Our question is which of 14 crystals of space group P-43m has a mean nearest-neighbour distance of 2.6634 Å, allowing a tolerance of 0.0300 Å. We calculate the mean nearest-neighbour distance with revTPSS in VASP 6.6.1, one candidate after another.

For each candidate the mean atomic mass is known in advance, as the following table shows.

| candidate | mean atomic mass (u) |
|---|---|
| In4Sb3P | 106.94 |
| VCu3S4 | 46.23 |
| InB3P4 | 33.89 |
| SiC7 | 14.02 |
| Nb4Co4SiGe3 | 71.11 |
| Ga3InSb4 | 101.38 |
| In4SbAs3 | 100.73 |
| GeSn3C4 | 59.60 |
| Hg3PbTe4 | 164.92 |
| Cd3HgTe4 | 131.03 |
| Nb4Fe4SbAs3 | 78.46 |
| Si3Ge5 | 55.93 |
| MgHg3Te4 | 142.06 |
| AlIn3N4 | 53.43 |

Earlier work on crystals of space group P-43m shows a trend that helps here, since a higher mean atomic mass tends to come with a larger mean nearest-neighbour distance. Following this trend, we can pick the next candidate more sensibly. Our first choice is In4Sb3P. Its mean nearest-neighbour distance turns out to be 2.7003 Å. To bring the value down toward the target, we pick a crystal with a lower mean atomic mass, namely Ga3InSb4 with 101.38 u. It yields 2.6880 Å. With this result we have found the crystal we were after, and no further calculations are needed. In total, the search for 2.6634 Å took two runs.